Exercise: finding a target mean nearest-neighbour distance among crystals of space group I4mm

Which of 9 crystals of space group I4mm has a mean nearest-neighbour distance of 2.393 Å, to within 0.020 Å? The mean nearest-neighbour distance is calculated for one candidate at a time, with PBE in VASP. Each candidate is listed below together with its mean atomic mass, which is known in advance.

| candidate | mean atomic mass (u) |
|---|---|
| BaTi2PbO6 | 53.63 |
| ScBiSeO2 | 72.98 |
| ZrNbCrN3 | 46.36 |
| Ca4BiPO | 59.47 |
| MnFeNi | 56.49 |
| SrZnSi3 | 47.45 |
| BaSrTi2O6 | 41.67 |
| SrTiCuO4 | 37.58 |
| Zn2FeRu3Ge2 | 79.38 |

In earlier results for crystals of space group I4mm, crystals with a higher mean atomic mass have usually had a larger mean nearest-neighbour distance. The search makes use of this trend.

The search begins with BaTi2PbO6, for which the result is 2.025 Å. This is too low, so the next candidate should have a higher mean atomic mass: Zn2FeRu3Ge2, with 79.38 u. It gives 2.565 Å. A linear estimate from the last two results suggests a mean atomic mass of about 71.18 u. Among those left, ScBiSeO2 is nearest, with 72.98 u. Its result is 2.380 Å. This crystal meets the requirement, so no further candidates need to be checked.